# Reaching a target density in ZnTe (zinc blende) by adjusting the biaxial strain in the (001) plane

The question here is at which biaxial strain in the (001) plane the density of ZnTe (zinc blende) reaches 5.767 g/cm³, within 0.006 g/cm³. We answer it with bond-order calculations in LAMMPS. The available settings are limited to 0, +1, +2 and +3 %.

The first calculation is done at 0 %. It comes out at 5.850 g/cm³. Our current value is too high, and stretching a crystal usually lowers its density. The search therefore moves to +1 %, which gives 5.806 g/cm³. A straight line through the last two runs reaches the target at about +1.9 %. The nearest setting available is +2 %, which gives 5.766 g/cm³. This run hits the target. At +2 % the value is 5.766 g/cm³, and we needed three runs to get there.